We want the strain along [110] under uniaxial stress at which GaAs (zinc blende) has a volume per atom of 24.25 Å³, within 0.01 Å³. To find it, runs are made with GFN1-xTB in tblite. Calculations can be run only at the following settings: -0.8, 0, +0.8 and +1.6 %.

The search starts at 0 %. The result there is 24.09 Å³. So far the result is too low. Given that stretching a crystal usually gives it more volume, the setting on the side indicated is +1.6 %, and it yields 24.25 Å³. The result falls within the tolerance, so no further runs are needed. In all, two runs were made.